Finding a target surface energy among films that contain gallium

Among 8 films that contain gallium, we look for one whose surface energy equals 2.0 J/m² within 0.1 J/m². The unnamed code calculates the surface energy at the r2SCAN+D4 level for one candidate at a time. For each candidate, the mean nearest-neighbour distance is known from earlier calculations and appears in the following table.

```
candidate        crystal structure    film  mean nearest-neighbour distance (Å)
Li3Al2GaO6(010)               C2/m  12.8 Å                                 1.90
Th2Ga(100)                  I4/mcm  11.2 Å                                 3.05
Ga2AgAsSe2(100)              I-4m2  10.0 Å                                 2.44
GaCuO2(10-10)                 R-3m   6.0 Å                                 1.83
Ga2O3(11-20)                   R-3   7.6 Å                                 1.84
Ga4CdBi4S(010)                 R3m   8.9 Å                                 2.62
GaAlP2(11-20)                 P3m1  11.7 Å                                 2.33
AlGaIn2P4(010)                  Cm  10.1 Å                                 2.39
```

Earlier results show a trend within films that contain gallium. A larger mean nearest-neighbour distance mostly comes with a lower surface energy, which points to the next candidate.

The first candidate is Th2Ga(100), with a surface energy of 1.7 J/m².

Below target. Next comes Ga4CdBi4S(010), with a smaller mean nearest-neighbour distance (2.62 Å), and the result is 0.4 J/m².

The value for Ga4CdBi4S(010) goes the wrong way despite its mean nearest-neighbour distance. The rule of thumb has limits, and the search carries on. To raise the value, we pick a crystal with a smaller mean nearest-neighbour distance, Ga2O3(11-20) at 1.84 Å. It gives 1.6 J/m².

Too low. The next choice is GaCuO2(10-10), with a smaller mean nearest-neighbour distance of 1.83 Å, and it returns 2.0 J/m².

This crystal satisfies the target of 2.0 J/m² within the tolerance, and the search closes after four runs.